# The volume per atom of Cd2SO (P3m1) as a function of biaxial strain in the (0001) plane

To pin down the biaxial strain in the (0001) plane at which Cd2SO (P3m1) had a volume per atom of 21.09 Å³, within 0.04 Å³, a series of rev-vdW-DF2 runs was made in CP2K. Only a fixed set of settings was available for the simulations: 0, +1.2, +2.4 and +3.6 %.

The initial run was made at +1.2 % and gave 21.37 Å³. With the current value too high, the search drew on a basic fact: stretching a crystal usually gives it more volume. Following it, the next run was made at 0 % and gave 21.10 Å³. This matched 21.09 Å³ closely enough, and the search was complete.